# The biaxial strain in the (10-10) plane at which Al2GaAsP2 (P3m1) reaches a target density

To find the biaxial strain in the (10-10) plane giving Al2GaAsP2 (P3m1) a density of 3.382 g/cm³ (tolerance 0.010 g/cm³), a series of PET-OMAD-S calculations was carried out in UPET 0.3.1. Runs can be carried out at -3, -1.5, 0, +1.5 and +3 %, and nowhere in between.

At +1.5 %, the first calculation gives 3.344 g/cm³. At this stage the result is too low. It is known that stretching a crystal usually lowers its density, so the search moved to 0 %, which gave 3.410 g/cm³. No available setting reaches 3.382 g/cm³ within the tolerance. The adjacent settings 0 % and +1.5 % give results on either side of it. Setting 0 % is the closer, with 3.410 g/cm³, and a linear estimate between the two gives about +0.6 %.